Runs with PBEsol in VASP 6.6.1 were carried out on TiB2 (P6/mmm) to find the pressure that gives a volume per atom of 8.226 Å³, within 0.010 Å³. Runs are possible at 0, 2.5, 5 and 7.5 GPa and at no other settings.

A first run was made at 0 GPa, giving 8.382 Å³. It is known that pressure lowers the volume per atom. As the current value is too high, 5 GPa is chosen for the next run, and a value of 8.229 Å³ is obtained. This agrees with the target of 8.226 Å³ within the tolerance. The search is therefore completed, after two runs.